## Search among crystals that contain aluminium for a given minimum direct gap

The aim was to find which of 10 crystals that contain aluminium had a minimum direct gap of 1.7 eV, within 0.1 eV. The minimum direct gap was calculated with LDA in CP2K, one candidate at a time. Structural relaxation had been carried out earlier with a different method, PBEsol.

Each candidate was listed with its mean atomic mass, which was known beforehand.

| candidate | structure | mean atomic mass (u) |
|---|---|---|
| AlGa3In2N6 | Cm | 46 |
| AlAgO2 | R-3m | 42 |
| AlAs | wurtzite | 51 |
| Sc2AlGaN4 | Cm | 30 |
| Al7BN8 | Cm | 19 |
| Al8Sb3AsP4 | R3m | 49 |
| ScAl2B2N5 | R3m | 19 |
| AlGa2BN4 | P3m1 | 29 |
| AlIn2BN4 | P3m1 | 40 |
| Al2Ga3InN6 | Cm | 38 |

In earlier results for crystals that contain aluminium, those with a higher mean atomic mass had mostly shown a smaller minimum direct gap. The candidates were selected on this basis. Calculation began with Al7BN8, whose minimum direct gap came out at 4.2 eV. The value lay above the target. AlAgO2, with a higher mean atomic mass of 42 u, was calculated next and gave 2.8 eV. Since the value was above the target, the search moved to a higher mean atomic mass with AlAs, at 51 u, which gave 1.7 eV. This crystal met the tolerance, and the search stopped after three runs.